For PdTe2 (CdI2 type), we search for the strain along [1-100] under uniaxial stress that gives a volume per atom of 23.861 Å³, within 0.010 Å³. Each run uses PBEsol in the unnamed plane-wave code. The workflow accepts only -2, -1, 0, +1 and +2 % as settings, so the answer has to come from this list.

We start at 0 % and get 23.914 Å³.

So far the result is too high. We know that stretching a crystal usually gives it more volume, so the next run uses -1 % and gives 23.855 Å³.

This meets the target of 23.861 Å³ within the tolerance, which ends the search after two runs.